## Selecting from crystals that contain strontium by bulk modulus

Using PBEsol in the unnamed plane-wave code, we calculate the bulk modulus of 16 crystals that contain strontium one after the other until one reaches 13.8 GPa within 2.0 GPa.

The following table gives, for every candidate, the mean nearest-neighbour distance known from earlier calculations.

```
candidate,structure,mean nearest-neighbour distance (Å)
Sr3TaGa3Si2O14,P321,1.838
SrGa2Au3,P6/mmm,2.765
BaSrCu2Ge6,Amm2,2.637
Sr3TaAl3Si2O14,P321,1.811
SrCaO2,P4/mmm,2.480
SrCa,Pmma,3.975
SrZrSi2,Amm2,2.664
Sr2Ca4GeSnO2,Cmmm,2.600
Sr2NiCuSb2,P-6m2,2.802
SrCu2SiS4,I-42m,2.282
Sr2ScMnO5F,Pmmm,2.069
Ba2SrPt3Sb3,R32,2.907
SrZnAu5,I-4m2,2.782
SrCaAu4O8,I-4,2.072
SrCaZn4P4,C2/m,2.519
BaSr3CaO5,Cm,2.459
```

The choice of the next candidate follows a trend seen in earlier results for crystals that contain strontium: a larger mean nearest-neighbour distance mostly comes with a lower bulk modulus.

We take SrZnAu5 first and obtain a bulk modulus of 112.9 GPa.

We are above the target and move to SrCa, whose mean nearest-neighbour distance of 3.975 Å is larger. This gives 14.7 GPa.

This is the crystal the search looks for, and the search ends after two runs.